The aim is to find the pressure at which the lattice parameter c of LaAlO3 (R-3c) reaches 13.03 Å, to within 0.01 Å. This is determined from calculations with PBEsol in Quantum ESPRESSO. Calculations are available only at 0, 1.5, 3 and 4.5 GPa.

The first run, at 0 GPa, gives 13.06 Å.

At this stage the result is too high. It is known that pressure usually shortens the lattice parameters, so the search moved to 3 GPa, which gave 13.00 Å.

The last two runs, joined by a straight line, reach the target at approximately 1.5 GPa. The next run is therefore at 1.5 GPa, which gives 13.03 Å.

That is close enough to the target of 13.03 Å, and the search stops after three runs.